## Finding the biaxial strain in the (111) plane at which NbNiSi (half-Heusler) has the density we want

The goal is a density of 6.62 g/cm³ for NbNiSi (half-Heusler), within 0.01 g/cm³. We look for the biaxial strain in the (111) plane that gives it. The runs use PBE in CP2K. The catch is that runs exist for -2.25, -1.5, -0.75 and 0 % and for nothing in between.

The search begins at −2.25 %, which gives 6.67 g/cm³.

Right now we are too high. From physics, stretching a crystal usually lowers its density. So the next run should use −0.75 %. That run gives 6.58 g/cm³.

A linear estimate from the last two points puts the target near −1.42 %. We run at −1.5 %, the closest available setting. That gives 6.62 g/cm³.

This is close enough to 6.62 g/cm³. We are done, after three runs.